For Na3CuI4 (P-43m), the share of Na replaced by Ag giving a volume per atom of 37.3 Å³, to within 0.3 Å³, was sought through a series of calculations with r2SCAN in the unnamed code. Only the settings 0, 33.3, 66.7 and 100 % were open to calculation.

The run at 0 % came first and gave 39.4 Å³. At the outermost setting, the first run had returned a value above the target. The search continued on the one remaining side with 33.3 %, which gave 37.1 Å³. The target of 37.3 Å³ was thereby met within the tolerance, and the search ended after two runs.